Using UPET 0.3.1 and PET-OMat-S, we sought the biaxial strain in the (100) plane at which the mean nearest-neighbour distance of Ru2SnPb3O9 (P4/mmm) comes to 2.167 Å, with a tolerance of 0.002 Å. The calculations are limited to -2, -1, 0, +1 and +2 %.

First result: 2.152 Å, at -1 %.

The value so far is too low. Since stretching a crystal usually moves its atoms apart, the next setting is 0 %, which gives 2.166 Å. The result is within tolerance, which ends the search after two runs.